# Finding the right biaxial strain in the plane normal to [001] for the width of the top valence band of MoS2 (P6_3/mmc)

We looked for the biaxial strain in the plane normal to [001] that brings the width of the top valence band of MoS2 (P6_3/mmc) to 1.69 eV, with a tolerance of 0.01 eV, using PBE+D3(BJ) in the unnamed plane-wave code. Only the settings -3, -2.4, -1.8, -1.2, -0.6 and 0 % were possible for the runs.

The first run, at −3 %, gives 1.54 eV. The value from the first run, at the extreme setting, was too low. With only one direction left to go, we moved on to −2.4 %. This run gave 1.59 eV. The linear estimate from the last two runs is about −1.20 %. We used −1.2 %, the nearest available setting, which gives 1.65 eV.

A straight line through the last two runs reaches the target at about −0.40 %. The nearest setting we can use is −0.6 %, and it gives 1.67 eV. Drawing a straight line through the last two results puts the target near 0.00 %, so we ran the closest available setting, 0 %, and got 1.69 eV. That is within the tolerance, so the search stops here.

All of the runs described so far are summarised in the table below, in the order in which they were made.

| strain (%) | top valence band width (eV) |
|---|---|
| −3 | 1.54 |
| −2.4 | 1.59 |
| −1.2 | 1.65 |
| −0.6 | 1.67 |
| 0 | 1.69 |